At which pressure does the minimum direct gap of LiNbO3 (R3c) reach 3.603 eV, within 0.009 eV? Calculations with PBEsol in Quantum ESPRESSO answer this. Runs can only be done at 0, 4, 8 and 16 GPa. Nothing in between is available.

A first run at 0 GPa gives a value of 3.525 eV. Run 1 was at an end of the available range. The value was too low. The search continues on the one remaining side. Setting 8 GPa gives 3.676 eV. A straight line through the two latest runs crosses the target at about 4.1 GPa. The run at 4 GPa, nearest to this, gives 3.604 eV. That is close enough to the target of 3.603 eV, so the search stops here after three runs.